## Share of Cu replaced by Au needed for a chosen lattice parameter a in CsZrCuN2 (P-4m2)

The lattice parameter a of CsZrCuN2 (P-4m2) should come to 3.94 Å, give or take 0.01 Å. We vary the share of Cu replaced by Au and compute the lattice parameter a with PBEsol in Quantum ESPRESSO. The available settings are 0, 33.3, 66.7 and 100 %. No other settings can be run.

A first calculation at 66.7 % returns 3.88 Å.

Below target. With only one run the direction is unclear, so we test 100 %, which gives 3.94 Å. This is within the tolerance, so the search ends.